## Setting the mean nearest-neighbour distance of Al3GaO6 (Pm) by adjustment of the biaxial strain in the (001) plane

To find the biaxial strain in the (001) plane that brings the mean nearest-neighbour distance of Al3GaO6 (Pm) to 1.893 Å within 0.001 Å, a series of PBEsol calculations was run in VASP. Calculations are, however, available only at 0, +0.8, +1.6 and +2.4 %, so the answer must be drawn from these settings alone.

The calculation at +0.8 % returns 1.887 Å. It is known that stretching a crystal usually moves its atoms apart. As the result obtained so far is too low, the search moves accordingly to +1.6 %, where the value is 1.893 Å. This agrees with the target of 1.893 Å to within the tolerance, and the search ends after two runs.